## Search over biaxial strain in the (001) plane for a target volume per atom in Na2WO4 (spinel)

For Na2WO4 (spinel), the goal is a volume per atom of 14.05 Å³ within 0.02 Å³, and the biaxial strain in the (001) plane that gives it is sought through PBEsol calculations in SIESTA. The available settings were limited to 0, +0.8, +1.6 and +2.4 %.

At 0 %, the first run yields 13.59 Å³.
The value so far is too low. Since stretching a crystal usually gives it more volume, the next setting is +1.6 %, which gives 13.90 Å³.
The last two runs, joined by a straight line, point to about +2.37 %. The run is made at +2.4 %, the nearest available setting, with a result of 14.06 Å³.
With this value inside the tolerance, the search stops after three runs.